Crystals of space group I-42m: search for a given band gap

Goal: find among 12 crystals of space group I-42m a crystal whose band gap is 1.451 eV, within 0.090 eV. Each candidate was calculated separately with PBEsol in ABINIT 10.8.3. Values of mean nearest-neighbour distance for all candidates were available from earlier calculations:

```
candidate,mean nearest-neighbour distance (Å)
AlGa2InAs4,2.48
KAg2PS4,2.32
Ga3SbP4,2.39
Ga4SbAs3,2.48
SrMgTi2O6,2.03
TiAg4Se4,2.52
Zr2HfTiO8,1.98
TiCu4S4,2.29
In4SbAs3,2.66
AlGa2InP4,2.38
Al4SbAs3,2.48
TiAg4S4,2.40
```

Earlier results had shown that, for crystals of space group I-42m, the mean nearest-neighbour distance and band gap mostly move in opposite directions, a larger mean nearest-neighbour distance going with a smaller band gap. This informed the choice. The first candidate was Ga4SbAs3, and its band gap came out as 0.160 eV. This was too low, so a crystal with a smaller mean nearest-neighbour distance came next: TiCu4S4, whose mean nearest-neighbour distance is 2.29 Å. It gave 1.393 eV. That matched the target of 1.451 eV, and no further crystals were checked.